The question here is at which strain along [010] under uniaxial stress the uniaxial stress of Si2CO6 (C2) comes to -1.2 GPa, to within 0.3 GPa. Calculations with PBE in VASP are used to find it. Keep in mind that runs are possible at -2, -1, +1 and +2 % and at no other settings.

The first run, at +2 %, gives 2.6 GPa.

We know that more stretching needs more tensile stress. With the current value too high, this points to -1 % as the next setting, and the run there gives -1.3 GPa.

This is within the tolerance, so the search ends here.